Our goal is a minimum direct gap of 2.281 eV for Al2Ga3InN6 (Pm), within 0.004 eV, and the setting we can change is the strain along [010] under uniaxial stress. We find it by running LAK calculations in VASP 6.6.1. The crystal structures used here were relaxed beforehand with a different method, r2SCAN. We cannot choose any setting we like here. The only ones we can run are -1, 0, +1 and +2 %.

We begin at 0 %. This first run gives 2.253 eV. This is too low. From one run alone we cannot tell which way to move, so a second run is made at +1 %. It gives 2.283 eV.

This is close enough to the target of 2.281 eV, so the search ends after two runs. An interpolation between the runs places exactly 2.281 eV at roughly +0.93 %.